**Search over pressure for a chosen lattice parameter a of Mg2Sn (antifluorite)**

Runs with PBEsol in the unnamed code are used to find the pressure at which Mg2Sn (antifluorite) reaches a lattice parameter a of 6.6075 Å. A deviation of up to 0.0070 Å is accepted. Calculations are available only at 0, 1, 2 and 3 GPa.

The search starts at 0 GPa. The result is 6.7462 Å.

A result that is too high calls for a change of setting. The change is chosen because pressure usually shortens the lattice parameters. 1 GPa is taken next. It yields 6.6969 Å.

The straight line through the last two points gives 2.8 GPa. The nearest possible setting is 3 GPa. There the value is 6.6113 Å.

The result matches the target of 6.6075 Å within the tolerance. No further run is needed.